A crystal among crystals that contain lithium with the target band gap

The question was which of these 13 crystals that contain lithium reaches a band gap of 6.4 eV, give or take 0.3 eV. I worked through them one by one with r2SCAN+D4 in VASP 6.6.1. The crystal structures I started from were relaxed with PBE. For guidance I used the known mean atomic mass of each candidate, given in this table.

```json
[
  {"candidate": "Li4AgBr5", "structure": "I4/mmm", "mean atomic mass (u)": 54},
  {"candidate": "Na2Li2Se3O", "structure": "P3m1", "mean atomic mass (u)": 39},
  {"candidate": "Na2Li2Se3S", "structure": "P3m1", "mean atomic mass (u)": 41},
  {"candidate": "Na2Li2TeSe3", "structure": "P3m1", "mean atomic mass (u)": 53},
  {"candidate": "KLi2AuO2", "structure": "Imm2", "mean atomic mass (u)": 47},
  {"candidate": "Li2Au3Cl6", "structure": "C2/m", "mean atomic mass (u)": 74},
  {"candidate": "LiMgAlF6", "structure": "P-31c", "mean atomic mass (u)": 19},
  {"candidate": "NaLi2Ga3Se3S3", "structure": "P31m", "mean atomic mass (u)": 48},
  {"candidate": "Na2LiGa3Se3S3", "structure": "P31m", "mean atomic mass (u)": 50},
  {"candidate": "LiCl", "structure": "wurtzite", "mean atomic mass (u)": 21},
  {"candidate": "Li2SO4", "structure": "P2_1/c", "mean atomic mass (u)": 16},
  {"candidate": "CaLiAlF6", "structure": "P-31c", "mean atomic mass (u)": 21},
  {"candidate": "Li2Au3H6", "structure": "C2/m", "mean atomic mass (u)": 56}
]
```

From what we already know about crystals that contain lithium, a smaller band gap usually comes with a higher mean atomic mass. That guided the next pick.

1. The first candidate was LiMgAlF6. Its band gap is 8.5 eV.
2. Too high. Next I took Na2Li2Se3O, whose mean atomic mass is higher (39 u), and got 0.4 eV.
3. Too low. Next I took LiCl, whose mean atomic mass is lower (21 u), and got 6.6 eV.

So this is the crystal I was looking for, and I stopped after three runs.